Among 10 crystals of space group Imm2, we look for one with a mean nearest-neighbour distance of 2.1596 Å, to within 0.0200 Å. Each candidate is calculated in turn with WC, using SIESTA.

We already know the mean atomic mass of all candidates, as follows.

| candidate | mean atomic mass (u) |
|---|---|
| AlGaIn6Sb6P2 | 98.63 |
| Al3In2As4P | 64.12 |
| Al3As2N | 40.80 |
| SiGe2SnO8 | 35.00 |
| In3As2N | 84.72 |
| Nb2GeSe | 84.35 |
| Ga3As2N | 62.17 |
| GaIn2AsP2 | 72.71 |
| BaSrPb2O6 | 73.53 |
| Ga3In2As5 | 81.34 |

We are guided by earlier results for crystals of space group Imm2, in which those with a higher mean atomic mass mostly show a larger mean nearest-neighbour distance. For GaIn2AsP2, the first candidate, the mean nearest-neighbour distance is 2.4959 Å. Too high. The next candidate, SiGe2SnO8, has a lower mean atomic mass of 35.00 u and gives 1.8605 Å. That is too low, so we turn to a crystal with a higher mean atomic mass: Ga3As2N, whose mean atomic mass is 62.17 u. It gives 2.1478 Å. So this is the crystal in question, and no further candidates need to be checked.